Selecting from crystals of space group P3m1 that contain bismuth by minimum optical phonon frequency

We have 11 crystals of space group P3m1 that contain bismuth and want one with a minimum optical phonon frequency of 42 cm⁻¹, within 3 cm⁻¹. The minimum optical phonon frequency is calculated for one candidate at a time, with PET-OMat-S using UPET 0.3.1.

Earlier calculations already give the bulk modulus of each candidate, as listed in the table below.

```
candidate	bulk modulus (GPa)
NiPdBiSb	90
Ga2BiAs	43
Ga2InBi2P	38
CuAuSnBi	70
InNi3AgBi	106
CuAgSnBi	55
AlGaBiP	48
AlGaBiSb	40
GaAuBi2	37
AlGaBi2	36
NiCuSnBi	83
```

Since earlier results for crystals of space group P3m1 that contain bismuth show that a higher bulk modulus mostly goes with a higher minimum optical phonon frequency, we can use the bulk modulus to guide the choice.

First we calculate Ga2InBi2P and obtain 25 cm⁻¹. That is too low, so the next candidate should have a higher bulk modulus: CuAgSnBi, at 55 GPa. It gives 67 cm⁻¹. A straight line through the last two results puts the target at a bulk modulus of about 45 GPa. Of the remaining candidates, Ga2BiAs comes nearest, with 43 GPa, and gives 32 cm⁻¹. A linear estimate from the two most recent results suggests a bulk modulus of roughly 46 GPa. The closest candidate left is AlGaBiP, at 48 GPa, which yields 49 cm⁻¹. After four runs, it is worth taking stock. The rule behind the search, together with the values computed so far, places the wanted bulk modulus between 43 GPa and 48 GPa. None of the candidates left to try has a value in that interval, so the search stops at this point. Of the crystals computed, AlGaBiP came closest, at 49 cm⁻¹.